Searching films with (100) faces for a target ionisation energy

Search over 14 films with (100) faces. Target ionisation energy: 8.2 eV within 0.2 eV. Each candidate is a separate HSE06@PBE calculation in GPAW. Relaxation of the structures preceded these runs and used r2SCAN.

Earlier calculations give the band gap for every candidate. These values are listed here.

\begin{tabular}{lrrr}
\hline
candidate & crystal structure & film & band gap (eV) \\
\hline
Sr2MgWO6(100) & I4/m & 8.2 Å & 3.7 \\
Al3As2P(100) & I-4m2 & 10.0 Å & 1.5 \\
CsRbO2(100) & Imm2 & 4.2 Å & 2.4 \\
Zn3TeSeS(100) & Imm2 & 6.1 Å & 2.4 \\
NaMgSb(100) & P4/nmm & 11.5 Å & 1.4 \\
MgCd2S3(100) & Pmn2\_1 & 4.1 Å & 3.5 \\
CdHgS2(100) & Pmn2\_1 & 12.7 Å & 1.9 \\
Zn2CdS3(100) & Cmc2\_1 & 17.8 Å & 3.1 \\
CsAuO(100) & Cmcm & 5.8 Å & 2.3 \\
ZnCdHgTe3(100) & Imm2 & 9.0 Å & 1.8 \\
InAlN2(100) & Pna2\_1 & 8.6 Å & 2.1 \\
SiGeO4(100) & Cmmm & 9.1 Å & 4.6 \\
AlIn2Sb3(100) & I-4m2 & 4.6 Å & 1.6 \\
NaNO2(100) & Imm2 & 5.3 Å & 4.3 \\
\hline
\end{tabular}

The search relies on earlier results for films with (100) faces. In these, the ionisation energy is mostly higher where the band gap is larger. First: AlIn2Sb3(100). Result: 5.2 eV. The value is too low, so the search moves to a larger band gap. NaNO2(100) has 4.3 eV, and its result is 6.6 eV. The result is below the target. SiGeO4(100) has a larger band gap (4.6 eV) and is tried next. It gives 9.2 eV. End of search. The band gap of the wanted crystal should be between 4.3 eV and 4.6 eV. That estimate rests on the results and on the search rule. No untried candidate falls in this range. The closest result came from SiGeO4(100): 9.2 eV. Total: three runs.